This memo reports a search among 11 crystals of space group P4/mmm for one with an effective electron mass of 0.18 mₑ, to within 0.01 mₑ. Candidates are calculated one after another with PBE using VASP 6.6.1. Known values of the band gap, from earlier calculations, are as follows.

| candidate | band gap (eV) |
|---|---|
| Sr3HfSn2O9 | 1.6 |
| CsLiPb2Cl6 | 2.3 |
| HfTi2Ge3O9 | 1.0 |
| CsScNb2O7 | 1.1 |
| Ba4Zr3SnO12 | 2.5 |
| CaZrAl2O6 | 1.7 |
| KLaZr2O6 | 3.0 |
| RbLaSn2O6 | 1.0 |
| HfSn2Pb3O9 | 1.7 |
| CsNb2BiO7 | 1.6 |
| K2ClF | 5.0 |

As earlier results for crystals of space group P4/mmm show, a larger band gap usually means a larger effective electron mass. Candidates are chosen with this in mind.

Sr3HfSn2O9 was calculated first and gives 0.26 mₑ.

Next, RbLaSn2O6, picked for its smaller band gap of 1.0 eV because the last value was too high. It returns 0.18 mₑ.

Target of 0.18 mₑ met. This crystal is the one the search was after.